The aim is to find the share of Mo replaced by Fe that brings the volume per atom of Mo (bcc) to 15.65 Å³ within 0.20 Å³, using PBE calculations performed in GPAW 26.7.0. The available runs are restricted to the settings 0, 25, 50, 75 and 100 %.

Starting at 25 %, the calculation returns 14.79 Å³. The result lies below the target. To establish the direction, a second calculation is carried out at 0 %, which yields 15.77 Å³. This lies within the tolerance, and the search is complete after two runs. An interpolation between the runs gives about 3.1 % for exactly 15.65 Å³.